Which of the crystals that contain lanthanum reaches a target Young's modulus

Among 9 crystals that contain lanthanum, we look for a Young's modulus of 195.70 GPa within 6.00 GPa, computing each candidate with r2SCAN+D3(BJ)-ATM in the unnamed plane-wave code.

For each candidate, the volume per atom is known from earlier calculations. The table lists these values.

| candidate | volume per atom (Å³) |
|---|---|
| LaTaSi2O8 (I-4m2) | 11.741 |
| La3Te2S (I4/mmm) | 31.066 |
| La2YAl3O9 (P-3m1) | 10.507 |
| LaLuSc2O6 (R3) | 12.947 |
| LaGaAu (P6_3/mmc) | 23.463 |
| KLaHf2O6 (P4/mmm) | 13.764 |
| LaSc2BiO6 (R3) | 13.420 |
| LaTaSiGeO8 (I-4m2) | 12.126 |
| LaTaGe2O8 (I-4m2) | 12.601 |

Among crystals that contain lanthanum, a larger volume per atom has mostly gone together with a lower Young's modulus in earlier results, and the search makes use of this.

We begin with LaSc2BiO6 and find 174.83 GPa. The result lies below the target. We move to a smaller volume per atom and choose LaTaSi2O8 (11.741 Å³), which yields 197.49 GPa. This crystal matches the target of 195.70 GPa, and the search stops after two runs.